**Dependence of the mean nearest-neighbour distance of Sr2CuO4 (I4/mmm) on the strain along [001] under uniaxial stress and search for a target value**

For Sr2CuO4 (I4/mmm), the strain along [001] under uniaxial stress is sought at which a mean nearest-neighbour distance of 2.0602 Å is obtained, with a tolerance of 0.0030 Å. All runs were carried out with LDA in VASP. Runs are possible at -3, -1.5, 0, +1.5 and +3 % only, and no other settings were considered.

Starting at 0 %, the calculation yields 2.0495 Å.

Because stretching a crystal usually moves its atoms apart, and the current value is too low, the search was moved to +1.5 %. There, 2.0661 Å was obtained. The results for 0 % and +1.5 %, two adjacent settings, lie on either side of 2.0602 Å, and both lie outside the tolerance. +1.5 % gives the closest value, 2.0661 Å. A linear estimate between the two results places the target at about +1.0 %.